Search over strain along [0001] under uniaxial stress for a target mean nearest-neighbour distance of V2W3N5 (P-6m2)

It is to be determined at which strain along [0001] under uniaxial stress the mean nearest-neighbour distance of V2W3N5 (P-6m2) is 2.123 Å, with a tolerance of 0.001 Å. PET-MAD-S 1.6 calculations in UPET are used for this. For this question, results can be obtained at -1.2, 0, +1.2 and +2.4 % only.

A first run was made at 0 %, giving 2.130 Å.
The value obtained so far is too high. Since stretching a crystal usually moves its atoms apart, the next run is made with −1.2 %, which gives 2.123 Å.
This agrees with the target of 2.123 Å within the tolerance. The search is therefore completed, after two runs.